How to set the biaxial strain in the (010) plane so that WMoN2 (Pmm2) reaches a chosen density

The question is at which biaxial strain in the (010) plane the density of WMoN2 (Pmm2) reaches 12.375 g/cm³, within 0.020 g/cm³. I answered it with PBE calculations in CP2K. You can't pick an arbitrary value here. Runs are possible only at -1, -0.5, 0, +0.5 and +1 %.

The run at 0 % is the starting point, and it yields 12.451 g/cm³. The value so far is too high. Since stretching a crystal usually lowers its density, the next setting to try is +1 %, and that gives 12.290 g/cm³.

A straight line through the last two runs reaches the target at about +0.47 %. The nearest available setting is +0.5 %, which gives 12.371 g/cm³. That meets the target within the tolerance, and the search ends here.

The table below lists every run from above in the order it was carried out.

| strain (%) | density (g/cm³) |
|---|---|
| 0 | 12.451 |
| 1 | 12.290 |
| 0.5 | 12.371 |